I ask which of 15 films that contain iodine has an electron affinity of 1.35 eV, within 0.10 eV, and calculate the electron affinity for one candidate at a time with r2SCAN in VASP.

For each candidate, the table gives its mean nearest-neighbour distance from earlier calculations.

| candidate | crystal structure | film | mean nearest-neighbour distance (Å) |
|---|---|---|---|
| Au4IN(100) | I-4m2 | 3.6 Å | 2.12 |
| Ca2PI(11-20) | R-3m | 12.9 Å | 2.91 |
| Cs2PtI6(111) | Fm-3m | 6.5 Å | 2.98 |
| AuTeI(001) | P2_1/c | 10.7 Å | 2.64 |
| Rb2ICl(110) | P4/mmm | 5.8 Å | 3.39 |
| CsI(001) | rock salt | 15.6 Å | 3.87 |
| RbAuI3(100) | C2/m | 17.6 Å | 2.86 |
| CaI2(001) | Pnnm | 13.7 Å | 3.06 |
| CsTlICl(110) | P4mm | 6.8 Å | 3.12 |
| Rb2PtI6(111) | Fm-3m | 12.9 Å | 2.96 |
| SrZrPI(11-20) | R3m | 4.0 Å | 2.73 |
| CsBaI3(100) | Pnma | 9.1 Å | 3.50 |
| RbI(001) | – | 8 Å, Rb at the surface | 3.63 |
| Cd2PI(11-20) | P3m1 | 4.3 Å | 2.55 |
| KIO3(11-20) | R3m | 6.2 Å | 1.99 |

Among films that contain iodine, a larger mean nearest-neighbour distance has mostly gone with a smaller electron affinity in earlier results. I let this guide which candidate to try.

A first calculation, for RbAuI3(100), gives an electron affinity of 4.55 eV. That is too high, so I turn to a crystal with a larger mean nearest-neighbour distance: RbI(001), whose mean nearest-neighbour distance is 3.63 Å. It gives 1.33 eV. With this result the crystal matches the target, and I stop.